**Matching a required shear modulus within a set of crystals that contain copper**

Which of 12 crystals that contain copper reaches a shear modulus of 72.16 GPa, within 1.00 GPa, is settled by calculation. With MACE-MPA-0 in MACE, the candidates are treated one at a time.

The table below lists the volume per atom of each candidate, as known from earlier calculations.

```
candidate            volume per atom (Å³)
CuMo (P4/mmm)                      13.897
CoNi3Cu4 (R3m)                     11.380
Cu5W (P6_322)                      12.647
Zr3Al3Cu2Pt (P-62m)                17.268
La2GaCu (P4/mmm)                   25.510
TiCdNiCu (P4mm)                    15.066
Cu2GeO2 (C2/c)                     13.341
MgCu2Sn (P6_3/mmc)                 16.781
Ni6Cu2AuSn3 (P-3m1)                13.858
In2NiCu2Au (P3m1)                  15.841
Ta2InCuO6 (R32)                    12.640
Tl2CuAgS4 (I-4)                    24.563
```

Within crystals that contain copper, earlier results show a larger volume per atom mostly paired with a lower shear modulus, and this is what guides the choice here. First we calculate Cu5W, which gives 50.93 GPa. Since the value is too low, the next candidate is CoNi3Cu4, with a smaller volume per atom of 11.380 Å³. Its result is 71.69 GPa. The result meets the target of 72.16 GPa within the tolerance, and this crystal is the one sought.